At which share of Pt replaced by Ni does the lattice parameter c of TiPt8 (I4/mmm) reach 3.874 Å, within 0.003 Å? Calculations with PBEsol in VASP answer this. Only the settings 0, 4.17, 6.25 and 12.5 % are available for runs.

We start at 6.25 %. The result is 3.866 Å. This is too low. One run does not show which way to go. So a second run is made at 12.5 %. It gives 3.841 Å. The last two runs suggest, on a straight line, about 4.2 %. So the next run is at 4.17 %, the nearest setting. It gives 3.876 Å. The value falls within the tolerance. The search took three runs in all.